Selecting from crystals that contain copper by density of states near the Fermi level

Using Quantum ESPRESSO with rev-vdW-DF2, we calculate the density of states near the Fermi level of 11 crystals that contain copper, one at a time, until one reaches 0.968 states/eV per atom within 0.010 states/eV per atom.

Earlier calculations provide the following volumes per atom for the candidates.

\begin{tabular}{lrr}
\hline
candidate & structure & volume per atom (Å³) \\
\hline
AlCuSe2 & Amm2 & 20.366 \\
CuTe & Pmmn & 22.537 \\
InCuSn & I4mm & 20.880 \\
CuSnS2 & P4mm & 20.203 \\
Al2CuGeS5 & P3m1 & 17.576 \\
CuPbTeS & R3m & 24.858 \\
InCuBi & I4mm & 22.757 \\
CuBr2 & C2/m & 24.675 \\
Al2CuSnS5 & P3m1 & 18.454 \\
Al2CuGeSe5 & P3m1 & 20.506 \\
Cu2SeI2 & Pmmm & 30.390 \\
\hline
\end{tabular}

Since earlier results for crystals that contain copper mostly pair a larger volume per atom with a higher density of states near the Fermi level, we choose candidates accordingly.

The first candidate is CuSnS2, with a density of states near the Fermi level of 0.354 states/eV per atom. The value is too low, and Cu2SeI2, having a larger volume per atom of 30.390 Å³, is therefore examined. It gives 0.973 states/eV per atom. The search ends here, since this crystal is the one that matches 0.968 states/eV per atom.